We sought the biaxial strain in the (001) plane at which the strain normal to the plane of Cu2Hg3Pt3 (P4mm) reaches 0.8 % to within 0.2 %, using PET-MAD-S 1.6 calculations in UPET 0.3.1. Runs are available at -1, -0.5, +0.5 and +1 % and at no other settings.

An initial calculation at −1 % returned 1.5 %. The next setting, +0.5 %, was selected on physical grounds: the value so far was too high, and a crystal that is stretched in a plane usually gets thinner across it. This run gave −0.8 %. A linear estimate based on the last two runs places the target near −0.54 %. We therefore calculated at −0.5 %, the closest available setting, and obtained 0.8 %. With this value inside the tolerance, the search was concluded.